A target elastic constant C44 among crystals of space group R3m that contain oxygen

The aim here is to find, among 16 crystals of space group R3m that contain oxygen, one with an elastic constant C44 of 34.90 GPa to within 2.00 GPa. Each candidate is calculated in turn using PBEsol in Quantum ESPRESSO 7.5.

The formation energy of every candidate is already known from earlier calculations. The table below collects these values.

```
candidate,formation energy (eV/atom)
CsRbBr2O6,-0.7245
MgZnO2,-2.0611
CsNO3,-1.1407
BaCO3,-2.3415
HfSnO3,-2.6212
ScInO3,-2.5783
MgScGaO4,-2.7606
YAsO3,-2.4427
CsClO3,-0.8664
HfGeO3,-2.5725
BaTiO3,-3.2288
K2IBrO6,-0.8776
KNbO3,-2.6083
LiCoSeO,-0.9743
Rb2IBrO6,-0.8899
TlNO3,-0.6563
```

Earlier results for crystals of space group R3m that contain oxygen show that those with a higher formation energy mostly have a lower elastic constant C44, which helps guide the choice here.

Starting with CsRbBr2O6, the calculation gives 10.99 GPa.

Too low, so a lower formation energy is called for. The next choice is MgZnO2, at -2.0611 eV/atom, and it yields 35.64 GPa.

That makes it the crystal the search was after, and it ends after two runs.